This section looks for the biaxial strain in the (001) plane that gives Ta4Nb4SiCN4 (C222) a density of 11.15 g/cm³, within 0.03 g/cm³. All runs use PET-MAD-S 1.6 in UPET 0.3.1. Calculations are available only at -4.5, -3, -1.5 and 0 %.

A first calculation at 0 % yields 10.80 g/cm³. A result that is too low calls for a change of setting. The change is chosen because stretching a crystal usually lowers its density. -1.5 % is taken next. It yields 10.97 g/cm³. The last two runs define a straight line. It meets the target at about -3.1 %. The next run is at -3 %, the nearest available setting, and gives 11.15 g/cm³. The target of 11.15 g/cm³ is reached within the tolerance. The search ends after three runs.